Adjustment of biaxial strain in the (0001) plane toward a set in-plane stress for AgAu2Sn (P-6m2)

The target was an in-plane stress of 1.161 GPa for AgAu2Sn (P-6m2), within 0.100 GPa, reached by varying the biaxial strain in the (0001) plane. The calculations used LDA in VASP. Runs were possible only at -2, -1, +1 and +2 %.

At -1 %, the first run gave -0.396 GPa.

The last value came out too low. As more stretching needs more tensile stress, the appropriate side was clear, and +1 % produced 0.158 GPa.

Since the last step had not gone far enough, the search continued to +2 %, which gave 1.117 GPa.

This was within the tolerance, and the search for 1.161 GPa ended after three runs.